The aim is a uniaxial stress of 6.0 GPa for TiVO4 (P-42_1m), with a tolerance of 1.0 GPa. The required strain along [110] under uniaxial stress is located by a series of PBEsol calculations in the unnamed plane-wave code. The settings considered here are restricted to -3, -1.5, +1.5 and +3 %.

The search is begun at -1.5 %, where -5.8 GPa is found. It is known that more stretching needs more tensile stress. With the current value too low, the calculation was therefore repeated at +3 %, which yielded 10.2 GPa. A straight line through the last two runs reaches the target at about +1.8 %. The nearest available setting, +1.5 %, gives 5.4 GPa. The target is thus reached within the tolerance, and the search was completed after three runs.